## Searching point defects in crystals that contain silicon for a target maximum gap near the Fermi level

Which of these 10 point defects in crystals that contain silicon has a maximum gap near the Fermi level of 0.260 eV, within 0.050 eV? I calculated the maximum gap near the Fermi level with PBEsol in GPAW, one candidate at a time.

Earlier calculations already give the distance to the site's neighbours for all candidates. Here they are:

```json
[
  {"candidate": "Si", "crystal structure": "diamond", "defect": "3.12% Al", "mean distance to neighbours (Å)": 2.4267},
  {"candidate": "TiSi4C5", "crystal structure": "Cm", "defect": "P-doped, cell of 30 atoms", "mean distance to neighbours (Å)": 1.8140},
  {"candidate": "Si4Ge5Sn", "crystal structure": "Cm", "defect": "As-doped, cell of 30 atoms", "mean distance to neighbours (Å)": 2.5021},
  {"candidate": "SiGe3O8", "crystal structure": "C2/m", "defect": "Bi-doped, cell of 36 atoms", "mean distance to neighbours (Å)": 2.1331},
  {"candidate": "Si3GeO8", "crystal structure": "P2/m", "defect": "12.5% P", "mean distance to neighbours (Å)": 2.4043},
  {"candidate": "Si3Ge2", "crystal structure": "Cm", "defect": "Al-doped, cell of 30 atoms", "mean distance to neighbours (Å)": 2.4436},
  {"candidate": "Si3N4", "crystal structure": "P31c", "defect": "Sb-doped, cell of 28 atoms", "mean distance to neighbours (Å)": 2.0237},
  {"candidate": "Si3Ge", "crystal structure": "R3m", "defect": "P-doped, +1.5% biaxial strain in the (0001) plane, cell of 28 atoms", "mean distance to neighbours (Å)": 2.3510},
  {"candidate": "Si2GeN4", "crystal structure": "P2_1/m", "defect": "Sb-doped, cell of 28 atoms", "mean distance to neighbours (Å)": 2.0235},
  {"candidate": "Si2Ge3SnN8", "crystal structure": "Pm", "defect": "Bi-doped, cell of 28 atoms", "mean distance to neighbours (Å)": 2.1578}
]
```

In earlier results for point defects in crystals that contain silicon, the maximum gap near the Fermi level is mostly smaller when the distance to the site's neighbours is larger. This trend guides the choice. First candidate: Si with 3.12% Al, with 0.392 eV. Above the target, so I went to a larger distance to the site's neighbours. As-doped Si4Ge5Sn (2.5021 Å) gives 0.283 eV. This is the crystal I was looking for, so the search ends here.